Runs with PBEsol in ABINIT 10.8.3 determine the pressure at which Ba (bcc) has a density of 5.313 g/cm³, within 0.070 g/cm³. Runs are possible at 0, 1.5, 3 and 4.5 GPa only.

At 0 GPa, the first calculation gives 3.899 g/cm³.

The value so far is too low. Since pressure raises the density, the search moves to 3 GPa, which gives 4.917 g/cm³.

By a linear estimate from the last two runs, the target lies at about 4.2 GPa. At the nearest setting, 4.5 GPa, the result is 5.349 g/cm³.

With this result inside the tolerance, the search concludes after three runs.